**Determination of the isotropic strain yielding a specified pressure for Re (hcp)**

Calculations with PBE in the unnamed code were used to find the isotropic strain at which Re (hcp) attains a pressure of 8.3 GPa, within 1.0 GPa. Results can be obtained at -3, -2.5, -2, -1.5, -1, -0.5, +0.5, +1, +1.5, +2, +2.5 and +3 %, and at no other settings.

At -3 %, the first calculation yielded 40.7 GPa. Because compressing the lattice raises the pressure, a value that is too high indicates on which side the next setting should lie. Accordingly, -0.5 % was tried, with a result of 5.7 GPa. As the target is bracketed by -3 % and -0.5 %, the next calculation was carried out at -1.5 %, which gave 18.2 GPa. With the target enclosed by the runs at -1.5 % and -0.5 %, the setting -1 % was chosen in between. It yielded 11.7 GPa. The search was concluded without success. Neighbouring settings -1 % and -0.5 % give results on either side of 8.3 GPa, but outside the tolerance. A linear estimate puts the target at roughly -0.72 %, while the best available result is 5.7 GPa, for -0.5 %.